AlNiCuMo (Pmmm): finding the biaxial strain in the (001) plane that gives a chosen Fermi velocity

This search looks for the biaxial strain in the (001) plane that brings the Fermi velocity of AlNiCuMo (Pmmm) to 2.59 ×10⁵ m/s, with a tolerance of 0.01 ×10⁵ m/s, using AM05 calculations run in SIESTA. Before these calculations, all structures were relaxed with PBEsol. The calculations are restricted to the following settings: -1, -0.5, 0, +0.5 and +1 %.

Starting at 0 %, we obtain 2.56 ×10⁵ m/s. That result is too low. To see which direction raises it, a second run is made at +1 %, giving 2.50 ×10⁵ m/s. Based on a linear estimate through the last two runs, the target should lie at about -0.50 %. At -0.5 %, the nearest available setting, the result is 2.59 ×10⁵ m/s. The search is therefore complete after three runs.

For reference, every run from the preceding steps is collected here in chronological order.

```
strain (%)  mean Fermi velocity (×10⁵ m/s)
0                                     2.56
1                                     2.50
-0.5                                  2.59
```